Among 8 crystals of space group Pa-3, we seek one whose shear modulus is 26 GPa, to within 4 GPa. Each candidate is calculated in turn with SevenNet-0, using SevenNet 0.13.0. For each candidate, the mean nearest-neighbour distance has already been calculated. The table gives these values.

```
candidate  mean nearest-neighbour distance (Å)
PdSe2                                     2.54
PtAs2                                     2.48
NiAs2                                     2.40
PdAs2                                     2.48
TiO2                                      1.99
IrO2                                      2.02
RuO2                                      2.01
PdTe2                                     2.77
```

For crystals of space group Pa-3, earlier results indicate that the shear modulus is mostly lower where the mean nearest-neighbour distance is larger. The choice of candidate is guided accordingly. The first calculation, for TiO2, yields a shear modulus of 99 GPa. As the result is too high, we proceed to PtAs2, whose mean nearest-neighbour distance of 2.48 Å is larger. The calculation gives 26 GPa. This meets the requirement, and the search is complete after two runs.